Target: a mean nearest-neighbour distance of 1.844 Å (tolerance 0.001 Å) for AlGa3O6 (Cm), adjusted through the strain along [001] under uniaxial stress. Method: PBEsol, VASP. Within this data set, the setting takes the values -1.5, 0, +1.5 and +3 % only.

At -1.5 %, the first calculation yields 1.832 Å. Because stretching a crystal usually moves its atoms apart and the present value is too low, setting 0 % was taken next. It gave 1.836 Å. Drawing a straight line through the last two points places the target at about +3.0 %. The run at +3 %, the nearest available setting, gives 1.844 Å. With this result inside the tolerance, the search is complete. It required three runs.